Wanted is the pressure at which the mean nearest-neighbour distance of Ti3Al (P6_3/mmc) comes to 2.780 Å, give or take 0.002 Å. The answer comes from calculations with PBEsol in VASP 6.6.1. Runs are possible only at 0, 1.5, 3 and 4.5 GPa.

The search begins at 0 GPa, which gives 2.790 Å. So far the value is too high. It is known that pressure usually brings the atoms closer together. This points to 1.5 GPa as the next setting. The result is 2.779 Å. This meets the target of 2.780 Å. The search took two runs. Interpolated between the runs, the setting for exactly 2.780 Å is about 1.36 GPa.